Problem: at which biaxial strain in its plane does the electron affinity of PbSe (single layer) reach 3.072 eV, within 0.010 eV? Calculations with HSE06 in VASP 6.6.1 answer this. The structures used here are those relaxed with PBEsol. The set of settings for which results can be obtained is limited to -2, -1, 0, +1 and +2 %.

The first run, at 0 %, gives 2.953 eV. The value is too low, and the direction is not yet known. A second run at -2 % gives 2.810 eV.

A line through the last two points meets the target at about +1.7 %. The run at +2 %, the nearest setting, yields 3.073 eV. This meets the target 3.072 eV within the tolerance. The search ends, having taken three runs.